The aim is to find the biaxial strain in the (001) plane at which La3Pt3Bi4 (I-43d) has a density of 11.732 g/cm³ to within 0.020 g/cm³, using PBEsol in VASP 6.6.1. The settings open to us are limited to -1, 0, +1 and +2 %.

Starting at 0 %, we obtain 11.832 g/cm³. The value so far is too high. Since stretching a crystal usually lowers its density, the next run uses +1 %, which gives 11.727 g/cm³. Close enough to 11.732 g/cm³, so the search is complete.